## Using strain along [0001] under uniaxial stress to adjust the mean nearest-neighbour distance of Ru4Ge3C (R3)

Our task is to find the strain along [0001] under uniaxial stress that brings the mean nearest-neighbour distance of Ru4Ge3C (R3) to 2.207 Å, within 0.001 Å. Each trial is a calculation with revTPSS, run in VASP 6.6.1. The available settings are limited to 0, +0.5, +1 and +1.5 %. Other settings cannot be computed.

A first calculation at +0.5 % gives 2.211 Å.

Here the result is too high. Since stretching a crystal usually moves its atoms apart, we can tell where to look rather than guess. The next run uses 0 %, and it yields 2.207 Å.

That value is near enough to the target, so we stop after two runs.